**A screen of crystals that contain silicon for a chosen maximum zone-centre phonon frequency without LO shift**

To find which of 10 crystals that contain silicon reaches a maximum zone-centre phonon frequency without LO shift of 318.0 cm⁻¹ within 20.0 cm⁻¹, the candidates are calculated in turn with PET-OMat-S in UPET.

The following table gives the mean atomic mass of every candidate, which is known in advance.

```json
[
  {"candidate": "WMoSi2Ge2", "structure": "Amm2", "mean atomic mass (u)": 80.20},
  {"candidate": "Nb2CoNi2Si4", "structure": "P3m1", "mean atomic mass (u)": 52.72},
  {"candidate": "Hf3VSi8", "structure": "C222", "mean atomic mass (u)": 67.59},
  {"candidate": "SiGe2Pb", "structure": "P3m1", "mean atomic mass (u)": 95.14},
  {"candidate": "GaAuSi", "structure": "half-Heusler", "mean atomic mass (u)": 98.26},
  {"candidate": "Si8GeC", "structure": "R3m", "mean atomic mass (u)": 30.93},
  {"candidate": "Co5Ni2SiGe3", "structure": "P-6m2", "mean atomic mass (u)": 59.82},
  {"candidate": "CoPdSi", "structure": "Amm2", "mean atomic mass (u)": 64.48},
  {"candidate": "Co6Pd2Si7Ge", "structure": "Pm", "mean atomic mass (u)": 52.23},
  {"candidate": "TaSiC2", "structure": "P-4m2", "mean atomic mass (u)": 58.26}
]
```

Earlier results for crystals that contain silicon show that those with a higher mean atomic mass mostly have a lower maximum zone-centre phonon frequency without LO shift. The next candidate is chosen with this in mind.

The first crystal to be calculated is Hf3VSi8, and the result is 393.0 cm⁻¹.

Because the value is too high, the search turns to WMoSi2Ge2, which has a higher mean atomic mass (80.20 u). The calculation gives 352.3 cm⁻¹.

The last two results, joined by a straight line, meet the target at a mean atomic mass of about 90.83 u. Of the remaining crystals, SiGe2Pb (95.14 u) is closest. It gives 341.7 cm⁻¹.

Since the value is too high, a candidate with a higher mean atomic mass is chosen next. This is GaAuSi, whose mean atomic mass is 98.26 u, and its result is 181.4 cm⁻¹.

With the results at hand and the rule that steered the search, a suitable crystal would have a mean atomic mass somewhere between 95.14 u and 98.26 u. Among the candidates not yet tried, none lies in that range, and the search is closed after four runs. For reference, the closest value found was 341.7 cm⁻¹, obtained for SiGe2Pb.